A crystal with an elastic constant C12 of 61 GPa (tolerance 1 GPa) is sought among 10 crystals that contain sulfur. Each candidate is calculated in turn, using PET-OMat-S in UPET 0.3.1. For reference, the volume per atom of each candidate, known from previous calculations, is tabulated here.

| candidate | volume per atom (Å³) |
|---|---|
| MgCd4S5 (I-4m2) | 25.514 |
| Mg4CdS5 (P3m1) | 23.690 |
| CdCuS2 (P-4m2) | 21.566 |
| Cd4Hg2Se3S3 (P3m1) | 28.296 |
| Cd5HgSe4S2 (P3m1) | 28.776 |
| AlS (rock salt) | 17.668 |
| MgPb2SeS2 (P-3m1) | 24.731 |
| In2CdS4 (spinel) | 23.907 |
| ZnS (zinc blende) | 20.206 |
| Ge4SnSe3S2 (R-3m) | 22.582 |

Earlier results for crystals that contain sulfur show that those with a larger volume per atom mostly have a lower elastic constant C12. This trend, which holds for crystals that contain sulfur, was used to guide the choice.

For In2CdS4, taken first, the elastic constant C12 is found to be 56 GPa.

The value falls short of the target. A smaller volume per atom is chosen, that of Ge4SnSe3S2 (22.582 Å³), giving 27 GPa.

The result for Ge4SnSe3S2 moved away from the target, against the rule of thumb. The volume per atom is therefore not all that counts. The search is continued. Since the result is too low, ZnS follows, its volume per atom being smaller at 20.206 Å³. It gives 56 GPa.

Since the result is too low, AlS follows, its volume per atom being smaller at 17.668 Å³. It gives 60 GPa.

This crystal is the one sought, and the search ends here.